The task is to find the biaxial strain in the (010) plane at which Ca3SbP (Pmm2) has a band gap of 0.750 eV. A result within 0.010 eV counts. We use HSE06@PBE in GPAW 26.7.0. A note on structures. These were relaxed with PBEsol before the calculations here. We can only run the calculation at a fixed set of settings. These are -2.25, -1.5, -0.75 and 0 %.

First try: 0 %. This gives 0.995 eV. The first run sat at the edge of the available settings. Its result was too high, so every remaining candidate lies on one side. We try −1.5 % and get 0.840 eV. A linear estimate from the last two runs puts the target near −2.37 %. We take the closest setting we have, −2.25 %. The result is 0.750 eV. The result lies within the tolerance. The search is over after three runs.